At which pressure does the volume per atom of TaNb3N4 (R-3m) reach 10.684 Å³, within 0.020 Å³? This is answered here by calculations with r2SCAN in VASP. Calculations are available only at the following settings: 0, 2.5, 5 and 7.5 GPa.

At 0 GPa, the starting point, the result is 10.727 Å³. Because pressure lowers the volume per atom, a result that is too high tells us which side to search on. The next run uses 2.5 GPa and gives 10.647 Å³. For this case no setting is good enough. The target of 10.684 Å³ lies between the results for 0 GPa and 2.5 GPa, neighbours in the list of settings, and both miss it by more than the tolerance. 2.5 GPa comes closest, at 10.647 Å³, and a straight line through the two results meets the target at about 1.3 GPa.